For 15 films with (100) faces, PBE calculations in VASP determine the ionisation energy one crystal at a time until one matches 6.827 eV within 0.100 eV. Earlier calculations give the mean nearest-neighbour distance of each candidate, listed below.

```
candidate        crystal structure    film  mean nearest-neighbour distance (Å)
Al2O3(100)                    C2/m  17.4 Å                                1.801
YSc4N5(100)                   C2/m   9.4 Å                                2.107
BeO(100)                  P4_2/mnm   4.6 Å                                1.553
In5Sb2As3(100)                Imm2   9.0 Å                                2.703
YZnAsO(100)                 P4/nmm   4.0 Å                                2.283
YAlGaN3(100)                  P2_1  15.3 Å                                1.951
TiSiO4(100)                   Cmmm   9.4 Å                                1.791
SiGeO4(100)                   Cmmm  15.3 Å                                1.796
HfO2(100)                     C2/m   6.3 Å                                1.976
AlB2N3(100)                   Imm2   4.1 Å                                1.553
Zn5TeSe2S2(100)              I-4m2   8.1 Å                                2.395
SrZrO3(100)                   Pnma  11.8 Å                                2.127
Al4GaP5(100)                   I-4  13.1 Å                                2.340
B3AsN2(100)                   Imm2   5.7 Å                                1.535
InTe(100)                   I4/mcm   8.6 Å                                2.994
```

For films with (100) faces, earlier results link a larger mean nearest-neighbour distance to a lower ionisation energy in most cases, and the choice of the next candidate follows this trend.

For TiSiO4(100), the first candidate, the calculation yields 7.438 eV.

To bring the value down, the next candidate is HfO2(100), with a larger mean nearest-neighbour distance of 1.976 Å. It gives 5.616 eV.

A linear estimate through the last two results gives a mean nearest-neighbour distance of about 1.853 Å for the target. Al2O3(100), at 1.801 Å, comes closest among those left and yields 6.821 eV.

That matches the target of 6.827 eV within the tolerance, and the search ends after three runs.